Our goal is a crystal with a volume per atom of 18.370 Å³, within 0.500 Å³, among 9 crystals of space group P3m1. With CHGNet 0.3.0 in the chgnet package, we calculate one candidate at a time until we find one.

For each candidate we already know the mean atomic mass, as listed below.

<table>
<tr><th>candidate</th><th>mean atomic mass (u)</th></tr>
<tr><td>Si3Ge2Sn</td><td>58.0</td></tr>
<tr><td>GaInP2</td><td>61.6</td></tr>
<tr><td>TiNbVN3</td><td>39.0</td></tr>
<tr><td>ZnCd5S6</td><td>68.3</td></tr>
<tr><td>AlGa2As3</td><td>65.2</td></tr>
<tr><td>TiHgSbN</td><td>96.1</td></tr>
<tr><td>MgZn2CdO4</td><td>41.4</td></tr>
<tr><td>AlGa2N3</td><td>34.7</td></tr>
<tr><td>AlGa2P3</td><td>43.2</td></tr>
</table>

Earlier results for crystals of space group P3m1 show that those with a higher mean atomic mass mostly have a larger volume per atom, and we use this to guide the choice of candidates.

We start with ZnCd5S6, whose volume per atom comes out as 25.251 Å³.

Because the value is above the target, we look for a lower mean atomic mass and take AlGa2P3 (43.2 u). Its result is 20.860 Å³.

Since we are above the target, the next candidate should have a lower mean atomic mass. We choose AlGa2N3, whose mean atomic mass is 34.7 u, and get 11.336 Å³.

A straight line through the last two results puts the target at a mean atomic mass of about 41.0 u. Nearest remaining: MgZn2CdO4 (41.4 u), which gives 13.511 Å³.

The results collected so far, read together with the rule behind the search, place the mean atomic mass of the wanted crystal between 41.4 u and 43.2 u. Since no candidate that remains untried has a mean atomic mass in that interval, the search stops here. The nearest value came from AlGa2P3, which gave 20.860 Å³.